We ask which of 11 crystals that contain mercury has a density of 11.4 g/cm³, within 0.2 g/cm³, and calculate the density one candidate at a time with r2SCAN in VASP 6.6.1.

The table lists the mean atomic mass of each candidate, which is already known.

```
candidate,structure,mean atomic mass (u)
Li3Hg,Fm-3m,55.35
YHg2,P6/mmm,163.36
Hg2PdPt3Te6,P-3m1,154.87
ZnHg3SeS3,Pm,105.29
HgPd2Sb,Heusler,133.80
HgCdSe2,P-4m2,117.74
HgSiH2O4,Pmc2_1,36.84
ZnHgS2,P6_3mc,82.52
Hg2TeSe,R-3m,151.94
CaHgF4,P4/mmm,52.78
MgZnCd2Hg2Te6,C2,123.44
```

The search draws on earlier results for crystals that contain mercury, in which the density is mostly higher where the mean atomic mass is higher. The first candidate is HgCdSe2, and its density comes out as 6.7 g/cm³. Too low. The next candidate, YHg2, has a higher mean atomic mass (163.36 u) and yields 11.3 g/cm³. This crystal is the one the search looks for, so it ends here.